Find, with PET-OMat-S in UPET 0.3.1, the biaxial strain in the (0001) plane that gives La2O3 (P-3m1) a volume per atom of 16.269 Å³ within 0.030 Å³. Only the settings -2.4, -1.2, 0, +1.2 and +2.4 % are available for runs.

Start at 0 %, which gives 16.589 Å³. Value too high. Since stretching a crystal usually gives it more volume, next: −1.2 %, giving 16.444 Å³. A linear estimate puts the target at about −2.6 %, so −2.4 % is next and gives 16.283 Å³. This is within the tolerance of the target, so the search ends.